The target was a density of 9.5 g/cm³, within 0.4 g/cm³. The candidates were 13 crystals of space group P4/mmm. I calculated one at a time, with r2SCAN in VASP.

Each candidate's mean atomic mass was already available:

| candidate | mean atomic mass (u) |
|---|---|
| TaCu | 122 |
| CdPt | 154 |
| CaSn2Pb | 121 |
| MgPbF6 | 43 |
| ZrTiC2 | 41 |
| TiW | 116 |
| Al4CoCu | 38 |
| Ba2LaVCu2O8 | 51 |
| TaWSi4 | 80 |
| LuYMg6 | 51 |
| Ga5InN6 | 46 |
| NiTc | 78 |
| RuMo | 99 |

Among crystals of space group P4/mmm, a higher mean atomic mass mostly goes with a higher density. That guides the choice here.

LuYMg6 came first, with a result of 3.4 g/cm³. That is too low, so I picked a crystal with a higher mean atomic mass: TiW, at 116 u. It gave 11.7 g/cm³. Drawing a straight line through the last two points gives a mean atomic mass of roughly 99 u. RuMo, at 99 u, is the nearest one left. It gave 11.1 g/cm³. That is too high, so I picked a crystal with a lower mean atomic mass: TaWSi4, at 80 u. It gave 9.5 g/cm³. That matches 9.5 g/cm³ within the tolerance. This is the one. It took four runs.